The task is to find a crystal among 11 sheets that contain selenium whose minimum direct gap is 1.03 eV. A deviation of 0.06 eV is allowed. We calculate one candidate after another with r2SCAN+D3(BJ) in the unnamed code. Previous calculations provide the mean nearest-neighbour distance for all candidates. They are listed in the following table.

| candidate | form | mean nearest-neighbour distance (Å) |
|---|---|---|
| Ga3InSe4 | 3 layers | 2.4728 |
| GeAsSe | single layer | 2.3892 |
| AgBiP2Se6 | 3 layers | 2.3256 |
| ZrSeS | single layer | 2.6067 |
| SiSeS | 3 layers | 2.3678 |
| Sb4Te3Se2S | 3 layers | 2.8802 |
| In4TeSeS2 | single layer | 2.5826 |
| TiPt2Se3S3 | single layer | 2.4472 |
| Mo3TeSeS4 | 3 layers | 2.4444 |
| ZrHf2Se4S2 | single layer | 2.6001 |
| InSbTe2Se | 2 layers | 2.9222 |

Earlier results for sheets that contain selenium show a trend. Those with a larger mean nearest-neighbour distance mostly have a smaller minimum direct gap. We use this to choose the next candidate.

We begin with ZrHf2Se4S2, which gives 1.76 eV. We are above the target. Next is InSbTe2Se, with a larger mean nearest-neighbour distance of 2.9222 Å. Its result is 0.49 eV. Too low. We move to a smaller mean nearest-neighbour distance and choose Sb4Te3Se2S (2.8802 Å). The result is 0.36 eV. Against the rule of thumb, Sb4Te3Se2S moved the result away from the target. So the mean nearest-neighbour distance does not explain everything. The search continues. We are below the target. Next is ZrSeS, with a smaller mean nearest-neighbour distance of 2.6067 Å. Its result is 1.01 eV. The result is close enough to the target. This crystal is the answer.